### ZrTi2VSi4 (Pmmm): matching a target volume per atom by adjusting the pressure

For ZrTi2VSi4 (Pmmm), we look for the pressure at which the volume per atom comes to 13.1 Å³ within 0.1 Å³. All runs use PBEsol and are done in GPAW. Runs can be done at 0, 5, 10 and 20 GPa, but not at any setting in between or beyond.

The search begins at 0 GPa, with a result of 14.6 Å³. So far the value is too high. Since pressure lowers the volume per atom, the next setting to try is 5 GPa, which gives 14.2 Å³.

A straight line through the last two runs reaches the target at about 18.7 GPa. The nearest available setting is 20 GPa, which gives 13.1 Å³. That falls close enough to 13.1 Å³, and the search is done.